This section describes a search for the thickness of a film with (001) faces that brings the net spin moment per atom of Fe (bcc) to 2.428 μB, within a tolerance of 0.010 μB. All runs used LDA in VASP. The geometries entering these calculations come from a prior relaxation with PBE. Runs could be performed only at 5.7, 7.1, 8.5 and 9.9 Å.

Starting at 8.5 Å, we obtain 2.541 μB.

Because the value is too high and one run gives no direction, we made a second run at 9.9 Å. This yields 2.423 μB. This is within the tolerance of the target, and the search ends here.